Among 10 crystals that contain sodium, the search looks for a formation energy of -1.3599 eV/atom, within 0.1000 eV/atom. Each candidate receives its own calculation with LDA in SIESTA 5.4.2.

Earlier calculations provide the volume per atom of every candidate. The table shows these values.

```
candidate           volume per atom (Å³)
NaNb2AgO6 (R3)                    11.628
Na2NCl (P-6m2)                    17.470
NaIn2CuTe2Se2 (C2)                29.131
NaTlF2 (R-3m)                     15.341
NaBiO3 (R3c)                      13.151
NaNbO3 (Amm2)                     12.107
NaScZn4P4 (P2/m)                  16.811
NaLiSi2Ge2N6 (Cm)                 10.878
BaNaInP2 (P-4m2)                  31.709
BaNaNb2O6 (P4/mmm)                12.700
```

Among crystals that contain sodium, a larger volume per atom mostly goes with a higher formation energy, according to earlier results. The search uses this to choose candidates.

The first candidate is BaNaNb2O6. Its formation energy is -3.2392 eV/atom. The result falls short of the target. The search moves to a larger volume per atom and takes NaIn2CuTe2Se2 (29.131 Å³), which gives -0.4245 eV/atom. Too high. A candidate with a smaller volume per atom follows, namely Na2NCl at 17.470 Å³, and yields -1.1439 eV/atom. A linear estimate from the last two results places the target near a volume per atom of 13.969 Å³. The closest candidate left is NaBiO3, at 13.151 Å³, which yields -1.4286 eV/atom. This matches the target of -1.3599 eV/atom, and the search ends after four runs.